This section identifies which of 9 crystals of space group P-3m1 that contain bismuth reaches a shear modulus of 22.25 GPa to within 0.40 GPa. Each candidate is calculated in turn with PET-MAD-S 1.6 in UPET. Earlier calculations provide the formation energy of each candidate, listed as follows.

| candidate | formation energy (eV/atom) |
|---|---|
| AuSn2Bi | 0.00 |
| Ag3Bi2AsSe6 | -0.23 |
| Ag3Bi2PSe6 | -0.17 |
| SrMg2Bi2 | -0.77 |
| ScAg3Bi2Se6 | -0.63 |
| Ba2Ag2BiSb | -0.88 |
| Mg2CdBi2 | -0.16 |
| InAu3Bi4 | 0.00 |
| Ba2Ag2BiAs | -0.86 |

For crystals of space group P-3m1 that contain bismuth, earlier results indicate that the shear modulus is mostly lower where the formation energy is higher. This trend guides the search. Mg2CdBi2 is calculated first and gives a shear modulus of 6.87 GPa. The value is too low. We therefore turn to Ba2Ag2BiSb, whose formation energy is lower at -0.88 eV/atom, and obtain 26.30 GPa. A straight line through the last two results puts the target at a formation energy of about -0.73 eV/atom. Of the remaining candidates, SrMg2Bi2 comes nearest (-0.77 eV/atom), and it gives 22.52 GPa. The search is thus complete after three runs, with this crystal as the result.